## Finding the pressure that gives Ge5Se3S2 (Immm) the volume per atom we want

Suppose we want the volume per atom of Ge5Se3S2 (Immm) to be 20.177 Å³, give or take 0.030 Å³. What pressure is needed? Calculations with PBEsol, using GPAW 26.7.0, will tell us. You cannot pick any setting you like, though. A run can be carried out at 0, 0.5, 1 and 2 GPa only.

A first run at 2 GPa returns 19.887 Å³. So far the value is too low. Since pressure lowers the volume per atom, the next setting to try is 0.5 GPa, which gives 20.298 Å³. Using a linear estimate based on the last two runs, the target should lie at about 0.94 GPa. We try 1 GPa, the nearest available setting, which gives 20.159 Å³. That falls within the tolerance, and the search is complete.